Among 16 crystals that contain zinc, I looked for a mean nearest-neighbour distance of 1.4617 Å to within 0.0300 Å, calculating one candidate at a time with PBEsol in the unnamed plane-wave code.

Each candidate's mean atomic mass was available before the search:

```
candidate          mean atomic mass (u)
Zn2CuPd (P4/mmm)                     75
Zn3FeNi3Ge (P4mm)                    63
ZnO (P6_3mc)                         41
ZnBeS2 (I-42d)                       35
Zn2AsI (P-6m2)                       83
Zn5Hg2Te6S (R3m)                    109
ZnHgSe2 (R-3m)                      106
Mg3ZnSe4 (P-43m)                     57
MgZn2CdO4 (Amm2)                     41
ZnAg2SnSe3S (Cm)                     84
ZnCO3 (R-3c)                         25
Zn5PbTe5Se (P3m1)                   104
Zn4Se3S (Pm-3m)                      66
Zn2Pb2As3P (R3m)                    100
ZnSiPb (P6_3/mmc)                   100
HfZn3Al2Ga (C2/m)                    71
```

In earlier results for crystals that contain zinc, a higher mean atomic mass is mostly paired with a larger mean nearest-neighbour distance. I used that pattern to decide which candidate to try. First up is Mg3ZnSe4, with a mean nearest-neighbour distance of 2.5007 Å. The result is above the target, so I picked ZnCO3, whose mean atomic mass is lower at 25 u. It gives 1.4520 Å. The result for ZnCO3 is 1.4520 Å, close enough to 1.4617 Å, after two runs in total.